**A target band gap among crystals of space group R3m that contain selenium**

Which of 9 crystals of space group R3m that contain selenium has a band gap of 1.37 eV, within 0.06 eV? We compute the band gap one candidate at a time with LDA in GPAW. These calculations use structures relaxed with PBEsol. The known mean atomic mass of each candidate:

| candidate | mean atomic mass (u) |
|---|---|
| YInSeS | 79 |
| Zn2SeS | 60 |
| Tl3SbSe3 | 139 |
| CdHg3Te3Se | 147 |
| Hg2SeS | 128 |
| TaCu3Se3S | 80 |
| Mg2SeS | 40 |
| CdPbSeS | 108 |
| ZnBeTeSe | 70 |

Among crystals of space group R3m that contain selenium, a higher mean atomic mass has mostly gone with a smaller band gap in earlier results. The choice follows this. The first candidate is Tl3SbSe3, with a band gap of 0.78 eV. Below the target, hence Hg2SeS next, whose mean atomic mass of 128 u is lower. Result: 0.00 eV. The result for Hg2SeS went against the expected trend, so factors besides the mean atomic mass matter. The search goes on. Since the value is too low, we pick ZnBeTeSe with its lower mean atomic mass (70 u) and obtain 1.37 eV. The target, 1.37 eV, is met within tolerance, so the search ends with this crystal after three runs.